### Selection from crystals of space group Imm2 that contain sulfur by lattice parameter b

Calculations with PBE+D3(BJ) in the unnamed plane-wave code are performed on one candidate at a time to find which of 10 crystals of space group Imm2 that contain sulfur has a lattice parameter b of 23.7204 Å, within 0.0070 Å.

Known values of the mean atomic mass for the candidates are collected in the following table.

```
candidate	mean atomic mass (u)
W3SnS8	77
TaWMo2S8	68
Nb3SnS8	54
Zr3SnS8	54
VWMo2S8	57
Mo3SnS8	55
NbWMo2S8	60
TaMo3Se2S6	68
NbMo3S8	53
VMo3S8	50
```

In earlier results for crystals of space group Imm2 that contain sulfur, crystals with a higher mean atomic mass were mostly found to have a larger lattice parameter b, and this was taken into account in choosing the next candidate.

The first candidate is NbMo3S8, for which a lattice parameter b of 23.8542 Å is obtained. The result lies above the target. Accordingly, VMo3S8, whose mean atomic mass of 50 u is lower, is calculated next and gives 23.7194 Å. This crystal meets the target within the tolerance and is thus the one being looked for.